The target is a band gap of 2.043 eV ± 0.080 eV. Among 10 crystals that contain thallium, candidates are calculated one by one using optB88-vdW (VASP).

The mean nearest-neighbour distance of the candidates, known from previous calculations, is listed below.

```
candidate  structure  mean nearest-neighbour distance (Å)
KTlBr2         P-3m1                               3.2936
ZnTlAsSe         R3m                               2.5492
Tl2BrCl       P4/mmm                               3.3924
ScTlS2      P6_3/mmc                               2.7508
Lu3TlC         Pm-3m                               2.5760
Sc3TlC         Pm-3m                               2.4547
TlI             Cmcm                               3.3601
TlI        rock salt                               3.5053
Lu2TlAg      Heusler                               3.1449
Y3TlC          Pm-3m                               2.6524
```

Among crystals that contain thallium, previous calculations indicate that those with a larger mean nearest-neighbour distance mostly have a larger band gap, which is used to select the next candidate. Starting with Lu2TlAg, the band gap is 0.000 eV. The value falls short of the target. Tl2BrCl, whose mean nearest-neighbour distance is larger at 3.3924 Å, is calculated next. It gives 1.901 eV. The result is too low. Next is a crystal with a larger mean nearest-neighbour distance: TlI (rock salt), with 3.5053 Å. It gives 2.043 eV. As this result lies within tolerance of the target value, this crystal is the one sought.